Calculations with r2SCAN in the unnamed code are used to find the thickness of a film with (11-20) faces that brings the density of states near the Fermi level of MoC (WC type) to 0.420 states/eV per atom, within 0.001 states/eV per atom. Calculations are available only at the following settings: 4.4, 5.8, 7.3 and 8.7 Å.

The run at 4.4 Å comes first and gives 0.584 states/eV per atom.

A value that is too high at an extreme setting leaves one direction open. The search moves to 7.3 Å, which gives 0.422 states/eV per atom.

The last step fell short of the target, so the search continues to 8.7 Å, which gives 0.420 states/eV per atom.

The result meets the target of 0.420 states/eV per atom within the tolerance, so no further run is needed. The search took three runs.